For Bi (R-3m), the pressure giving a density of 10.22 g/cm³ (within 0.04 g/cm³) is determined by a series of LDA runs in CP2K. Calculations are available for 0, 1, 2 and 4 GPa only.

At 2 GPa, the first run yields 10.71 g/cm³. It is known that pressure raises the density. As the current value is too high, 0 GPa is run next and gives 10.24 g/cm³. This is within the tolerance, and the search is ended.